Finding the pressure that gives SrS (rock salt) a chosen change in volume per atom

The task: find the pressure at which SrS (rock salt) has a change in volume per atom of -11.269 %, within 0.400 %. We calculate with PBEsol in VASP. Here the calculation accepts only a few settings, namely 2, 4, 6 and 8 GPa.

The first run, at 4 GPa, gives -6.312 %.
The value lies above the target. A single run gives no direction, so we add a second run at 6 GPa, which gives -8.813 %.
If we draw a straight line through the last two results, it hits the target near 8.0 GPa. At 8 GPa, the nearest setting, we obtain -11.014 %.
That value lies close enough to the target, -11.269 %, and we stop after three runs.